# Locating a crystal with a set density of states near the Fermi level among crystals of space group R-3m that contain tungsten

Of 9 crystals of space group R-3m that contain tungsten, which reaches a density of states near the Fermi level of 0.55 states/eV per atom, within 0.01 states/eV per atom? Calculations with PBE in CP2K answer this, one candidate at a time. The candidates and their known mean atomic mass are as follows.

| candidate | mean atomic mass (u) |
|---|---|
| Ta2Nb2WSi5 | 87.2 |
| Nb3W | 115.6 |
| Ta2Nb2WGe5 | 109.5 |
| W3Mo | 161.9 |
| WMo3 | 117.9 |
| Zr2W3N5 | 80.4 |
| Ti4WC5 | 43.5 |
| Nb4WC5 | 61.6 |
| Ta2Nb2WC5 | 79.2 |

Earlier results for crystals of space group R-3m that contain tungsten show that a higher mean atomic mass mostly goes with a higher density of states near the Fermi level. This guides the choice of candidates.

For Ti4WC5, the first candidate, the density of states near the Fermi level is 0.24 states/eV per atom. The value falls short of the target, so the next candidate has a higher mean atomic mass. Ta2Nb2WSi5, at 87.2 u, gives 0.64 states/eV per atom. Following a linear estimate, the target should lie at a mean atomic mass of about 77.4 u. No remaining crystal is closer to this than Ta2Nb2WC5, at 79.2 u. Its result is 0.37 states/eV per atom. Drawing a straight line through the two most recent results points to a mean atomic mass of roughly 84.5 u. Among the candidates left, Zr2W3N5 lies closest, at 80.4 u, and its calculation returned 0.52 states/eV per atom. No crystal met the search. The wanted mean atomic mass, inferred from the results and the rule guiding the search, lies between 80.4 u and 87.2 u. No remaining candidate has a value in that range. The result nearest to it was Zr2W3N5's, 0.52 states/eV per atom.